**Finding the right band gap among crystals of space group P-3m1**

The task: among 8 crystals of space group P-3m1, find one whose band gap is 0.85 eV, within 0.04 eV. We run PBEsol in Quantum ESPRESSO for one crystal at a time. The crystal structures were relaxed beforehand with a different method, rev-vdW-DF2.

We do not need to calculate the mean atomic mass. It is known for all candidates:

```
candidate  mean atomic mass (u)
GeSb4Se4                   97.3
GeSb4S4                    76.4
CdH2O2                     29.3
Sc2Ge2Se5                  70.0
Sc2Ge2O5                   35.0
GeSb4Te4                  118.9
Sc2Ge2S5                   43.9
Ga2Cd2O5                   49.4
```

Earlier results for crystals of space group P-3m1 link the two properties the opposite way: a higher mean atomic mass mostly comes with a smaller band gap. This holds for crystals of space group P-3m1, and we use it to guide the choice.

The first candidate is Ga2Cd2O5. Its band gap comes out as 0.68 eV. Too low. The next candidate should have a lower mean atomic mass. We choose Sc2Ge2S5, whose mean atomic mass is 43.9 u, and get 0.85 eV. This is the crystal we were looking for.